# Finding the strain along [0001] under uniaxial stress that sets the uniaxial stress of Al2GaInO6 (R3)

This search looks for the strain along [0001] under uniaxial stress at which the uniaxial stress of Al2GaInO6 (R3) comes to 6.91 GPa, within 0.70 GPa. Each run uses PBEsol in VASP 6.6.1. Only the values -2.4, -1.2, +1.2 and +2.4 % can be sampled in the calculations.

The search begins at -2.4 %, which gives -6.72 GPa. The last value was too low. It is known that more stretching needs more tensile stress. This points to -1.2 % as the next setting. The run gave -3.35 GPa. A linear estimate from the last two runs puts the target near +2.5 %. The closest setting is +2.4 %. It gives 6.64 GPa. This result lies close enough to the target of 6.91 GPa. The search stops after three runs.